I am searching 9 crystals that contain arsenic for a band gap of 1.14 eV, within 0.06 eV, calculating one candidate at a time with RPBE in GPAW. All geometries come from an earlier relaxation with r2SCAN. The mean atomic mass is already known for every candidate and is listed below.

```
candidate	mean atomic mass (u)
AlIn3As2P2 (P1)	73
Cu3AsSe4 (I-42m)	73
Al3Sb2As (Imm2)	67
Al6As5P (Pm)	47
AlGa2As2P (Pm)	58
Na6AsPO8 (P23)	23
Al6Sb3As2P (Pm)	59
GaInAs2 (R-3m)	84
AlGaIn4As6 (Cm)	84
```

From what I have seen before for crystals that contain arsenic, the band gap tends to fall as the mean atomic mass rises. I pick candidates on that basis.

Starting with Al6As5P, I get a band gap of 1.42 eV.

The result is above the target, so I picked AlGa2As2P, with a higher mean atomic mass of 58 u. Result: 1.35 eV.

Above target. Next candidate: Al3Sb2As, mean atomic mass 67 u, which is higher. It gives 1.14 eV.

This is within tolerance, so the search ends here after three runs.